## Matching a desired effective electron mass within crystals of three elements

An effective electron mass of 0.33 mₑ, within 0.01 mₑ, was sought among 10 crystals of three elements by calculating one candidate at a time with LDA in ABINIT. Prior to these calculations, the structures were relaxed with PBEsol.

The following table gives the band gap of the candidates, taken from earlier calculations.

| candidate | band gap (eV) |
|---|---|
| Cs5RbI6 (P-3m1) | 3.637 |
| Al3AsP2 (P3m1) | 1.243 |
| B4PN3 (P-43m) | 1.644 |
| WSO6 (P4mm) | 1.332 |
| GaAlN2 (I-42d) | 2.943 |
| Al4SbAs3 (P3m1) | 0.474 |
| Hg2IBr (I4mm) | 1.310 |
| ZrSi5C6 (P3m1) | 0.687 |
| InBN2 (P-4m2) | 0.894 |
| Ga3P2N (Cmc2_1) | 1.523 |

Earlier results for crystals of three elements show that those with a larger band gap mostly have a larger effective electron mass. This relation was used to guide the choice of candidates. A value of 1.78 mₑ was obtained for the first candidate, WSO6. Too high a result led to the choice of a crystal with a smaller band gap, namely Al4SbAs3 (0.474 eV), which yielded 0.13 mₑ. The two most recent results, joined by a straight line, point to a band gap of roughly 0.578 eV. ZrSi5C6, with 0.687 eV, is the nearest remaining candidate, and its calculation gave 0.31 mₑ. According to a linear estimate, a band gap of about 0.711 eV is required. The nearest candidate left is InBN2, at 0.894 eV, which gave 0.18 mₑ. The result for InBN2 moved away from the target, contrary to the rule of thumb, so the band gap does not alone determine the outcome. The search was continued. A crystal with a larger band gap was needed after this low value, and Al3AsP2, at 1.243 eV, was calculated, giving 0.32 mₑ. This crystal was therefore identified as the one sought, after five runs.